I wanted to find the pressure at which PtIr (C2/m) has a density of 21.809 g/cm³ (tolerance 0.030 g/cm³), so I ran the chgnet package with CHGNet 0.3.0 at several settings. I can't choose the setting freely. The runs can be done at 0, 2, 4, 6 and 8 GPa and at no other values.

I began with 0 GPa, which gave 21.229 g/cm³. The last result was too low, and since pressure raises the density, 2 GPa was the sensible next setting. That run gave 21.391 g/cm³.

From a linear estimate based on the last two results, the target should lie near 7.2 GPa. I ran the closest available setting, 8 GPa, and got 21.818 g/cm³. That falls within the tolerance, so I did not need further runs. It took three runs in all.

The table below collects the runs described above, in the order in which I made them.

| pressure (GPa) | density (g/cm³) |
|---|---|
| 0 | 21.229 |
| 2 | 21.391 |
| 8 | 21.818 |